Searching crystals of three elements for a target formation energy

Among 9 crystals of three elements, one with a formation energy of -1.937 eV/atom is sought. The tolerance is 0.060 eV/atom. Candidates are calculated one after the other with PBE+U in VASP. Known values of the mean atomic mass for the candidates are these.

```
candidate,structure,mean atomic mass (u)
Na4CrO4,P-1,23.11
Fe3SiO5,Pmn2_1,30.62
EuTl4Te3,I4/mcm,169.03
Mn3Fe9O16,Pmm2,32.98
EuFe6Re6,Immm,123.41
Zn4FeO5,P1,39.74
Gd4GaNi,F-43m,126.24
MnNiO3,R-3,32.33
NiS2O5,C2/c,25.35
```

Earlier results cover crystals of three elements. In them, a higher formation energy usually accompanies a higher mean atomic mass. That trend guides which candidate comes next.

The opening candidate is EuFe6Re6, with a result of 0.159 eV/atom. This lies above the target. The search moves to a lower mean atomic mass. The candidate is Na4CrO4 (23.11 u), and it gives -1.914 eV/atom. It matches the target of -1.937 eV/atom. The search stops after two runs.